We seek the pressure at which Zn2PbSbP (P4mm) attains a lattice parameter a of 3.9635 Å to within 0.0080 Å, determining it through r2SCAN calculations in VASP 6.6.1. Because runs can be performed only at 0, 1, 2, 3 and 4 GPa, the discussion that follows is confined to these settings.

At 0 GPa, the initial calculation yields 4.0906 Å. The result so far was too high, and since pressure usually shortens the lattice parameters, the next run used 2 GPa, which gave 4.0160 Å.

A linear estimate based on the two latest runs gives roughly 3.4 GPa, and the calculation at the closest available setting, 3 GPa, returns 3.9676 Å. This value is within the tolerance of the target, so no further runs were needed, and the search was complete after three runs.